# Searching among crystals that contain lead for a crystal with a chosen volume per atom

The question here is which of 14 crystals that contain lead has a volume per atom of 13.608 Å³, within 0.800 Å³. The volume per atom is calculated for one candidate at a time with PET-OMat-S in UPET 0.3.1. For all candidates the mean atomic mass is known in advance, as the following table shows.

| candidate | mean atomic mass (u) |
|---|---|
| IrPbAsP (P3m1) | 126.3 |
| ScPb2SbO6 (Fm-3m) | 67.7 |
| K2SnPbBr6 (P4/mmm) | 88.4 |
| Si3Pb2C5 (C2) | 55.9 |
| Sn2Pb6Se5S3 (Pm) | 123.2 |
| CdPbTeSe (R3m) | 131.5 |
| Na2Au2GePb (Cm) | 120.0 |
| Pb3Te2Se (C2/m) | 159.3 |
| Hg3PbTe4 (Pm-3m) | 164.9 |
| LaInPb (I4_1md) | 153.6 |
| Si2Ge3Pb2C (Amm2) | 87.6 |
| Zn6PbS7 (R3m) | 58.9 |
| Zn3PbTe2Se2 (R3m) | 102.1 |
| Si5PbC6 (P3m1) | 35.0 |

In earlier results for crystals that contain lead, crystals whose mean atomic mass is higher mostly have a volume per atom that is larger, which serves as a guide for the selection.

Starting the search, Pb3Te2Se is calculated first and gives 33.551 Å³. With the last result too high, ScPb2SbO6 is chosen next for its lower mean atomic mass of 67.7 u. Its calculation gives 13.725 Å³. The result matches the target of 13.608 Å³ within the tolerance, so the search stops with this crystal.